### Target volume per atom for PbTiO3 (I4/m): search over biaxial strain in the (001) plane

At which biaxial strain in the (001) plane does the volume per atom of PbTiO3 (I4/m) come to 14.91 Å³, within 0.03 Å³? Calculations with PBEsol in VASP are used to answer this. Runs can be performed at 0, +1, +2 and +3 %, and at no other setting.

The search starts at 0 %, with a result of 14.47 Å³.

It is known that stretching a crystal usually gives it more volume. As the value was too low, the search moved to +2 %, and the result was 14.91 Å³. The deviation from the target is within the tolerance. The search therefore ends.